At which biaxial strain in the (001) plane does the strain normal to the plane of Ag (fcc) reach 1.6 %, within 0.2 %? This was determined with r2SCAN calculations in the unnamed code. Only the settings -1.5, -0.75, +0.75 and +1.5 % were accessible in the calculations.

At +1.5 %, the initial value is -2.2 %. Given that a crystal that is stretched in a plane usually gets thinner across it, and that the value so far is too low, the next setting is -0.75 %. It gives 1.2 %. Still short of the target, the search continues further on at -1.5 %, where the result is 2.2 %. The settings -1.5 % and -0.75 % are neighbours among those available, and the target of 1.6 % lies between their results. Neither result is within the tolerance, however. The closer of the two is -0.75 %, with 1.2 %, and a straight line between the two results reaches 1.6 % at about -1.05 %.